### Finding the biaxial strain in the (001) plane that gives ZrHfO4 (Cmmm) a chosen minimum direct gap

The aim is to find the biaxial strain in the (001) plane at which ZrHfO4 (Cmmm) has a minimum direct gap of 6.15 eV, within 0.02 eV. The runs were made with PBE0@PBE in GPAW 26.7.0. All structures used here had first been relaxed with PBEsol. Calculations can be run only at the settings -1.5, 0, +1.5 and +3 %, so the answer has to be taken from among these values.

The result of the first run, at 0 %, is 6.40 eV.

With the result too high and only one point so far, a second run at +3 % is needed. It yields 6.16 eV.

Since this falls within the tolerance, the search is complete after two runs.